Which of the 11 crystals that contain sodium reaches a volume per atom of 11.752 Å³, within 0.600 Å³? We answer this by calculating candidates one at a time with RPBE in SIESTA.

The following table lists the mean atomic mass of each candidate, known before the search.

\begin{tabular}{lr}
\hline
candidate & mean atomic mass (u) \\
\hline
KNaNbSbO6 (F-43m) & 37 \\
NaNbO3 (R3c) & 33 \\
NaCaF3 (cubic perovskite) & 24 \\
Na2TaNbO6 (P4/mmm) & 42 \\
Na3Li3Bi2 (P3m1) & 63 \\
NaTaO3 (R-3) & 50 \\
NaC8 (Fddd) & 13 \\
NaLiHg (P-6m2) & 77 \\
NaAuHg (P-6m2) & 140 \\
NaLuO2 (I4\_1/amd) & 57 \\
NaSnP (P6\_3mc) & 58 \\
\hline
\end{tabular}

Among crystals that contain sodium, a higher mean atomic mass has mostly gone together with a larger volume per atom in earlier results. That trend helps decide which candidate to try next. The search begins with NaAuHg, with a volume per atom of 22.771 Å³. Since the value is too high, we picked NaLiHg, which has a lower mean atomic mass of 77 u. The result is 23.513 Å³. The result for NaLiHg moved away from the target, against the rule of thumb, so the mean atomic mass is not all that counts. Since the value is too high, we picked NaC8, which has a lower mean atomic mass of 13 u. The result is 11.509 Å³. This is within the tolerance, so this crystal is the one sought.